At which biaxial strain in the (001) plane does the in-plane stress of Ti5SiN8 (F-43m) reach 3.4 GPa within 0.8 GPa? Determined by calculations with PET-MAD-S 1.6 in UPET. Calculations can be run at -2, -1, +1 and +2 % and at no other settings.

Run 1 at -2 %: -8.9 GPa.

It is known that more stretching needs more tensile stress. With the value too low, this favours +1 %, which gives 3.8 GPa.

The search is complete after two runs, as this result lies within tolerance.